### Tuning the in-plane stress of LiSc2Ga2 (P4/mbm) by biaxial strain in the (100) plane

At which biaxial strain in the (100) plane does LiSc2Ga2 (P4/mbm) have an in-plane stress of -1.67 GPa? Tolerance 0.20 GPa. Runs use PET-OMat-S in UPET. We can compute at -2.4, -1.2, +1.2 and +2.4 % and at no other settings.

Initial setting -1.2 %. Got -1.20 GPa.

The result is too high. From physics, more stretching needs more tensile stress. So the search goes to -2.4 %. It gives -2.36 GPa. The search ends here. The results for -2.4 % and -1.2 % bracket -1.67 GPa, but both miss the tolerance. -1.2 % comes closest with -1.20 GPa. A line through the two results hits -1.67 GPa near -1.7 %.